Here we search among 12 films with (110) faces for one with a surface energy of 0.66 J/m², within 0.03 J/m². Each candidate is calculated in turn with Stillinger-Weber in LAMMPS 22 Jul 2025.

For each candidate, the mean nearest-neighbour distance is available from previous calculations and is listed below.

<table>
<tr><th>candidate</th><th>crystal structure</th><th>film</th><th>mean nearest-neighbour distance (Å)</th></tr>
<tr><td>CdTe(110)</td><td>zinc blende</td><td>11.4 Å</td><td>2.8172</td></tr>
<tr><td>HgSe(110)</td><td>zinc blende</td><td>13.1 Å</td><td>2.6343</td></tr>
<tr><td>CdZnS2(110)</td><td>I-42d</td><td>7.9 Å</td><td>2.3957</td></tr>
<tr><td>CdSe(110)</td><td>zinc blende</td><td>10.8 Å</td><td>2.6194</td></tr>
<tr><td>Zn2CdS3(110)</td><td>Cmc2_1</td><td>11.7 Å</td><td>2.3767</td></tr>
<tr><td>ZnSe(110)</td><td>zinc blende</td><td>6.1 Å</td><td>2.4552</td></tr>
<tr><td>Cd3SeS2(110)</td><td>Cmc2_1</td><td>6.3 Å</td><td>2.5440</td></tr>
<tr><td>ZnS(110)</td><td>zinc blende</td><td>15.1 Å</td><td>2.3397</td></tr>
<tr><td>HgZnTe2(110)</td><td>I-42d</td><td>11.1 Å</td><td>2.6844</td></tr>
<tr><td>ZnTe(110)</td><td>zinc blende</td><td>17.5 Å</td><td>2.6418</td></tr>
<tr><td>GaN(110)</td><td>zinc blende</td><td>9.6 Å</td><td>1.9536</td></tr>
<tr><td>Cd2SeS(110)</td><td>I-42d</td><td>8.4 Å</td><td>2.5521</td></tr>
</table>

Among films with (110) faces, a larger mean nearest-neighbour distance has mostly gone together with a lower surface energy in earlier results. This helps us decide which candidate to try.

ZnSe(110) goes first, with a surface energy of 0.95 J/m².

Too high, so we move to a larger mean nearest-neighbour distance and try Cd2SeS(110) (2.5521 Å). Its result is 0.85 J/m².

A straight line through the last two results puts the target at a mean nearest-neighbour distance of about 2.7362 Å. Of the candidates left, HgZnTe2(110) comes nearest (2.6844 Å), and it gives 0.56 J/m².

Going by a linear estimate through the last two results, the target lies at a mean nearest-neighbour distance near 2.6388 Å. Among the remaining crystals, ZnTe(110) is closest with 2.6418 Å, and it gives 0.72 J/m².

The results so far and the rule that guided the search indicate that the crystal we are after should have a mean nearest-neighbour distance between 2.6418 Å and 2.6844 Å. None of the untried candidates falls in that range, so the search ends here without a match. The closest result was that of ZnTe(110), at 0.72 J/m².